We have 14 crystals of space group P6_3/mmc and want the one whose maximum zone-centre phonon frequency without LO shift is 602.2 cm⁻¹, give or take 30.0 cm⁻¹. Using PET-OMat-S in UPET, we compute the maximum zone-centre phonon frequency without LO shift candidate by candidate.

The table lists the mean nearest-neighbour distance of each candidate, as known from earlier calculations.

| candidate | mean nearest-neighbour distance (Å) |
|---|---|
| CaTaTe3 | 2.972 |
| CaCuP | 2.569 |
| Ta2GaFe3 | 2.526 |
| Sr3ReH7 | 2.043 |
| Co | 2.477 |
| Ti2GaFe3 | 2.506 |
| LaGaAu | 2.895 |
| Ir5B4 | 2.152 |
| MgCuP | 2.463 |
| MoN | 2.167 |
| AlInO3 | 1.958 |
| SrAuAs | 2.871 |
| MoB2 | 1.935 |
| TiC | 2.089 |

Earlier results for crystals of space group P6_3/mmc show that those with a larger mean nearest-neighbour distance mostly have a lower maximum zone-centre phonon frequency without LO shift. We use this to guide the choice. The first candidate is MgCuP, and its maximum zone-centre phonon frequency without LO shift comes out as 324.3 cm⁻¹. Since the result is below the target, we pick Ir5B4, with a smaller mean nearest-neighbour distance of 2.152 Å. Result: 549.9 cm⁻¹. By a linear estimate, the target should sit at a mean nearest-neighbour distance near 2.080 Å. So we try TiC, whose mean nearest-neighbour distance of 2.089 Å is closest, and obtain 581.3 cm⁻¹. This crystal meets the target, and we stop after three runs.